Question: for which pressure is the change in volume per atom of CdSe (wurtzite) equal to -3.49 %, within 0.40 %? I settle it with calculations at the Stillinger-Weber level in LAMMPS. The settings available to me are 2, 4, 6 and 8 GPa, and nothing in between.

A first run at 8 GPa yields -11.75 %. Starting from the extreme setting gave a value that is too low, so I move inward to 6 GPa. The result is -9.28 %. From the last two points, a straight line gives roughly 1.3 GPa. The closest setting I can use is 2 GPa, and it gives -3.49 %. With this I have met the target of -3.49 % after three runs.